Finding the share of P replaced by As that gives AlP (wurtzite) a chosen lattice parameter a

We look for the share of P replaced by As that gives AlP (wurtzite) a lattice parameter a of 3.89 Å, to within 0.01 Å. Each run is a PET-OMat-S calculation in UPET. Only a limited set of settings is available. It consists of 0, 33.3, 66.7, 83.3 and 100 %.

The first run, at 100 %, gives 4.05 Å. The first run used the setting at one end of the range. Its result was too high. Only settings on one side remain, so 66.7 % comes next. It gives 3.99 Å. A straight line through the last two runs reaches the target near 11 %. The closest available setting is 0 %. It gives 3.89 Å. Close enough. The target of 3.89 Å is reached, and the search ends after three runs.

For reference, every run is listed below in sequence.

```
share replaced (%)  a (Å)
100                  4.05
66.7                 3.99
0                    3.89
```